The share of Si replaced by Ti at which the mean nearest-neighbour distance of SiO2 (P6_3/mmc) reaches 1.73 Å, within 0.01 Å, is sought here by calculations with SevenNet-l3i5+D3(BJ) in SevenNet 0.13.0. The settings considered here are restricted to 0, 25, 50, 75 and 100 %.

An initial run is made at 0 % and results in 1.61 Å. The first calculation used the setting at one end of the range and gave a value below the target. The search was accordingly restricted to the remaining side, where 25 % yielded 1.63 Å. The previous step fell short in the right direction. The next run is therefore made at 50 %, giving 1.66 Å. The last step went in the right direction but not far enough, so 75 % is tried next. It gives 1.73 Å. The result is therefore sufficiently close to the target of 1.73 Å, and no further runs were needed.

All runs described above are listed in the table below in the order in which they were performed.

\begin{tabular}{lr}
\hline
share replaced (\%) & mean nearest-neighbour distance (Å) \\
\hline
0 & 1.61 \\
25 & 1.63 \\
50 & 1.66 \\
75 & 1.73 \\
\hline
\end{tabular}